**Determination of the pressure that gives TaAl2 (P6_222) a prescribed density**

The density of TaAl2 (P6_222) depends on the pressure. The setting at which it reaches 8.67 g/cm³, within 0.04 g/cm³, is located here by calculations with PBEsol in the unnamed plane-wave code. Only the settings 0, 4, 8, 12 and 16 GPa are accessible to calculation.

A first calculation at 0 GPa yields 7.89 g/cm³. At this stage the result is too low. It is known that pressure raises the density, and the search therefore moves to 8 GPa, where the value is 8.33 g/cm³. A linear estimate from the last two results places the target near 14.2 GPa. The run is therefore made at 16 GPa, the closest setting available, and yields 8.70 g/cm³. The result is thus close enough to the target, and the search is complete after three runs.